This search looks for the biaxial strain in the (001) plane that gives Zn2SeS (P-4m2) a minimum direct gap of 2.415 eV ± 0.009 eV. The runs are made with LAK in VASP. The available settings are limited to 0, +1, +2 and +3 %.

The first run is at 0 % and gives 2.443 eV.

At the extreme setting of the first run, the value is too high. This leaves settings on one side only. The search moves to +1 %. It gives 2.421 eV.

The result is close enough to the target. No further runs are needed.